The question for AlN (rock salt) is which share of N replaced by As puts its mean nearest-neighbour distance at 2.2202 Å, allowing 0.0300 Å either way. We find out with r2SCAN calculations in VASP 6.6.1. Only the settings 0, 25, 50, 75 and 100 % were available for the calculations.

Starting with 50 %, we get 2.3570 Å.

This is too high, but a single point does not show the direction, so we make a second run at 25 %. The result is 2.2167 Å. The result is within the tolerance, so the search is complete after two runs in total.